Runs with PBEsol in VASP 6.6.1 determine at which biaxial strain in the (010) plane the in-plane stress of ZrO2 (Pca2_1) equals 5.42 GPa, within 1.00 GPa. The search is limited to the settings -3, -1.5, +1.5 and +3 %.

The search begins at -3 %, with a result of -11.75 GPa. Because more stretching needs more tensile stress, a result that is too low points to +1.5 % as the next setting. That run gives 5.36 GPa. The result matches the target of 5.42 GPa within the tolerance, and the search stops after two runs.